Our task is to find a crystal. It should have a longitudinal speed of sound of 4.92 km/s, within 0.09 km/s. The candidates are 10 crystals that contain iron, and we calculate them one by one with SevenNet-l3i5 in SevenNet. For each candidate, the mean nearest-neighbour distance has been calculated before. These values are collected below.

```
candidate           mean nearest-neighbour distance (Å)
Ta6FeNi (Pm-3)                                    2.623
MnFe2Co5Pt4 (Pmmm)                                2.532
InFe3C (Pm-3m)                                    2.092
FeNiPt2 (P-6m2)                                   2.603
MnFe3Co4P4 (Pm)                                   2.206
Fe2CoNi (Pmmm)                                    2.423
FeCoPt6 (P4mm)                                    2.727
FeCoNiSi6 (Imm2)                                  2.309
Fe4N (Pm-3m)                                      2.003
TiTaFe2 (Heusler)                                 2.611
```

Earlier results for crystals that contain iron show a trend. Those with a larger mean nearest-neighbour distance mostly have a lower longitudinal speed of sound. We use this to guide our choice. The first candidate is InFe3C. Its longitudinal speed of sound comes out as 6.22 km/s. This result is too high. So we pick a crystal with a larger mean nearest-neighbour distance. We choose FeCoNiSi6, whose mean nearest-neighbour distance is 2.309 Å. It gives 6.71 km/s. The result for FeCoNiSi6 is a surprise. It lies further from the target, although the mean nearest-neighbour distance suggested otherwise. The mean nearest-neighbour distance is not the only factor. The search continues. As the value exceeds the target, a candidate with a larger mean nearest-neighbour distance is chosen, namely Ta6FeNi (2.623 Å), which yields 4.51 km/s. A linear estimate from the last two results places the target near a mean nearest-neighbour distance of 2.564 Å. The closest remaining candidate is MnFe2Co5Pt4, at 2.532 Å, giving 4.96 km/s. So this crystal matches the target of 4.92 km/s. We can stop the search now.